The density of states near the Fermi level across crystals that contain lanthanum and the search for a target value

Using PBE in Quantum ESPRESSO, we calculate the density of states near the Fermi level of 12 crystals that contain lanthanum one by one until a value of 0.34 states/eV per atom, within 0.02 states/eV per atom, is found. Values of the volume per atom are already available for all candidates from earlier calculations and are summarized in the following table.

```
candidate	structure	volume per atom (Å³)
La2RuBiO6	R3	15.2
La3Y	P6_3/mmc	36.6
LaRh2	cubic Laves	19.1
NaLaBi	I4/mmm	36.6
LaMgAg2	Heusler	24.0
La3InC	Pm-3m	28.9
LaIrGe	I4_1md	23.0
La2AlCoO6	P4/mmm	11.2
LaRu2As2	I4/mmm	19.3
LaRhGe3	I4mm	20.2
LiLaAg	P-6m2	24.9
LaNi2	cubic Laves	16.7
```

For crystals that contain lanthanum, earlier results indicate that the density of states near the Fermi level is mostly higher when the volume per atom is larger. The search makes use of this.

The first candidate is LaRu2As2, with a density of states near the Fermi level of 0.53 states/eV per atom.

With the result above the target, we continue with La2RuBiO6, whose volume per atom is smaller at 15.2 Å³. It gives 0.50 states/eV per atom.

The result lies above the target. Moving to a smaller volume per atom, we calculate La2AlCoO6 (volume per atom 11.2 Å³) and find 0.34 states/eV per atom.

With this result, the crystal sought has been found, after three runs in total.